The search covers 11 crystals of space group R3. Target: a band gap of 3.934 eV, within 0.070 eV. Each run is one HSEsol calculation in VASP 6.6.1 for one candidate. Before these calculations, the structures had been relaxed with PBEsol. Known in advance: the mean atomic mass of each candidate. Here it is:

```
candidate,mean atomic mass (u)
ZnSiBi2O6,61
NaLiNb2O6,31
ZnGeBi2O6,65
ScIn3O6,49
Al2GaInO6,33
CdCo2SnO6,44
ZnPbBi2O6,79
Cr2GaCuSe6,71
ZnSnBi2O6,70
Sc2AlBiO6,42
Lu2GaInO6,63
```

Earlier results for crystals of space group R3 give a useful rule. A higher mean atomic mass mostly comes with a smaller band gap. So the mean atomic mass guides the choice.

The search begins with NaLiNb2O6, which gives 4.481 eV.

This is too high. So the next crystal should have a higher mean atomic mass. We take Sc2AlBiO6, with mean atomic mass 42 u. It gives 3.898 eV.

That matches the target. The search stops here.